At which pressure does the lattice parameter c of Ge2Sn2TeSe3 (P4/mmm) reach 5.86 Å, within 0.01 Å? Calculations with LDA in CP2K answer this. The data set covers 0, 0.5, 1 and 2 GPa and no other settings.

The first run, at 1 GPa, gives 5.82 Å.

The value so far is too low. Since pressure usually shortens the lattice parameters, the next run uses 0 GPa. It gives 5.86 Å.

This is within the tolerance. The search ends here.